The formation energy of crystals that contain tungsten and the closest match to a target

A formation energy of -0.5852 eV/atom, within 0.0400 eV/atom, is the target for a search among 13 crystals that contain tungsten. The calculations use rVV10 in the unnamed code, one candidate after another.

From earlier calculations, the candidates have the following values of volume per atom:

\begin{tabular}{lrr}
\hline
candidate & structure & volume per atom (Å³) \\
\hline
WMoO6 & Pm & 12.865 \\
PdWSe2S2 & Cm & 20.979 \\
Zr3WSe6S2 & P3m1 & 24.003 \\
TaWSe4 & P-3m1 & 22.169 \\
WSnTe2Se2 & P3m1 & 27.063 \\
W4Te5S3 & P3m1 & 23.211 \\
TaWS4 & P-6m2 & 19.309 \\
WMo3Se6S2 & P3m1 & 20.614 \\
WSn3Te8 & P-6m2 & 31.251 \\
Zr3WTe8 & P-6m2 & 30.424 \\
WMo3Se8 & P-6m2 & 21.355 \\
V3WTe4Se4 & P3m1 & 23.797 \\
Ti3WTe3Se5 & P3m1 & 24.329 \\
\hline
\end{tabular}

Among crystals that contain tungsten, a larger volume per atom has mostly gone with a higher formation energy in earlier results, and the search uses this as a guide.

First comes TaWS4. Its formation energy is -1.0121 eV/atom. Since the value lies below the target, TaWSe4 is chosen next for its larger volume per atom of 22.169 Å³. It yields -0.5840 eV/atom. Its result meets the target of -0.5852 eV/atom within the tolerance, and the search among the crystals ends.